So, for Al2GaInO6 (R3): which biaxial strain in the (0001) plane brings its minimum direct gap to 2.798 eV, to within 0.020 eV? We'll work it out with PBE, using Quantum ESPRESSO. Keep in mind that the choices are -1, 0, +1 and +2 %. We can't do a run at any other setting.

At 0 %, the result is 3.140 eV. That's too high, and from one run we can't tell which way to go, so we try +2 %. It gives 2.790 eV.

That lands inside the tolerance around the target of 2.798 eV, so we stop. For the record, interpolation between the runs puts exactly 2.798 eV at about +1.95 %.